The pressure is sought at which the static permittivity of LuNbSiGeO8 (I-4m2) comes to 16.9, within 0.1. The static permittivity is calculated with PBE in the unnamed code. Restriction: the setting is limited to 0, 2, 4 and 8 GPa.

The first run is at 0 GPa and gives 17.5. Since the first run already sat at an end of the range and came out too high, every remaining candidate lies on one side of it. Next: 4 GPa. Result: 16.5. The linear estimate is about 2.4 GPa, and the nearest setting available is 2 GPa. It gives 16.9. This is close enough to the target, and the search ends here after three runs.